Using PBEsol in VASP, we look for the share of V replaced by Mo at which VB2 (P6/mmm) reaches a lattice parameter c of 2.979 Å, allowing a deviation of 0.020 Å. The calculations can only be run at the following settings: 0, 33.3, 66.7 and 100 %.

The first run, at 100 %, gives 3.289 Å. Since the first run, made at the end of the range, gave a value that was too high, every setting that could lower it lies on the same side. We take 33.3 % next and find 3.059 Å. The linear estimate from the last two runs is about 10 %. The nearest available setting is 0 %, and there the value is 2.988 Å. This result is close enough to the target of 2.979 Å, and the search stops after three runs.